Si3Ge3N8 (Imm2): finding the biaxial strain in the (001) plane that gives the wanted minimum direct gap

Using PBEsol in Quantum ESPRESSO 7.5, I searched for the biaxial strain in the (001) plane at which Si3Ge3N8 (Imm2) has a minimum direct gap of 1.963 eV, to within 0.020 eV. The available runs cover 0, +1, +2 and +3 % and nothing in between.

The first run, at +3 %, gives 1.784 eV. My first run used a setting at one end of the available range, and the value came out too low. That left only the settings on one side. I ran +2 % next, and it gave 1.966 eV.

This lies close enough to the target of 1.963 eV, and I stopped after two runs. An interpolation between the runs puts exactly 1.963 eV at about +2.02 %.